# Which of the crystals of two elements has the wanted static permittivity

We search 10 crystals of two elements for a static permittivity of 8.6, within 0.2, calculating one candidate at a time with PW91 in VASP 6.6.1.

For each candidate, the band gap is already known from previous calculations:

\begin{tabular}{lr}
\hline
candidate & band gap (eV) \\
\hline
AlN (wurtzite) & 4.10 \\
BN (wurtzite) & 5.25 \\
SiC (zinc blende) & 1.41 \\
Na2Te (antifluorite) & 2.05 \\
GaP (zinc blende) & 1.57 \\
CaCl2 (Pnnm) & 5.37 \\
GaN (wurtzite) & 1.73 \\
CaCl2 (fluorite) & 4.88 \\
GaN (zinc blende) & 1.56 \\
AlN (zinc blende) & 3.34 \\
\hline
\end{tabular}

For crystals of two elements, previous calculations show a trend: as the band gap rises, the static permittivity mostly falls. A larger band gap therefore suggests a lower static permittivity.

For GaP, calculated first, the result is 12.9. Too high. The next candidate should have a larger band gap, so we take BN (5.25 eV). Its result is 6.9. The last two results, joined by a straight line, reach the target at a band gap of about 4.21 eV. Next comes AlN (wurtzite), the closest left at 4.10 eV, which gives 8.7. That settles the search: this crystal is the one wanted.